Target: a mean nearest-neighbour distance of 2.62 Å for LiCl (rock salt), within 0.01 Å, reached by adjusting the share of Li replaced by Na. Each run is a PBEsol calculation in VASP. Calculations are possible at 0, 25, 50, 75 and 100 % and at no other setting.

The search begins at 0 %, which gives 2.53 Å. The result from the first run, made at one end of the settings, is too low. The search is thus confined to one side, and 50 % follows. The value obtained is 2.69 Å. A straight line through the two latest results meets the target at about 28 %. The setting 25 % is taken as nearest and gives 2.62 Å. The target of 2.62 Å is met within the tolerance. The search is complete after three runs.

The runs are collected in the following table, in the order in which they were carried out.

```
share replaced (%)  mean nearest-neighbour distance (Å)
0                                                  2.53
50                                                 2.69
25                                                 2.62
```